We search for the biaxial strain in the (0001) plane that brings the density of WN (P6_3mc) to 16.122 g/cm³ within 0.020 g/cm³, using PET-OMAD-S in UPET. Runs are available at -0.8, 0, +0.8 and +1.6 % and at no other setting.

A first calculation at 0 % gives 16.399 g/cm³.

With the value too high, the study turns to the side that the physics favours, because stretching a crystal usually lowers its density. It runs +1.6 % and obtains 16.110 g/cm³.

This is within the tolerance, so the search ends.